Finding a crystal with a chosen formation energy among crystals of space group P4mm

Which of 10 crystals of space group P4mm has a formation energy of -1.99 eV/atom, within 0.03 eV/atom? The formation energy is calculated with PBEsol in VASP, one candidate at a time.

Values of mean nearest-neighbour distance from prior calculations are available for all candidates:

| candidate | mean nearest-neighbour distance (Å) |
|---|---|
| Al4CoCu2Ir | 2.52 |
| ZnCo3Au3Pd | 2.65 |
| Zr2V2SiGe | 2.60 |
| EuIn2Ge2 | 2.84 |
| TiTaNbCo9 | 2.51 |
| Sc2CoNiO6 | 1.89 |
| LiBiSe2 | 2.69 |
| Cu2Hg3Pt3 | 2.72 |
| Ti5Co11 | 2.45 |
| Li2PbSbP | 2.66 |

Within crystals of space group P4mm, earlier data show that crystals with a larger mean nearest-neighbour distance mostly also have a higher formation energy. This is used to direct the search.

1. First, Li2PbSbP is calculated, giving -0.14 eV/atom.
2. The value lies above the target. The next candidate has a smaller mean nearest-neighbour distance: Sc2CoNiO6, at 1.89 Å, which gives -1.97 eV/atom.

With the target at -1.99 eV/atom, this result is close enough, and the search concludes with this crystal.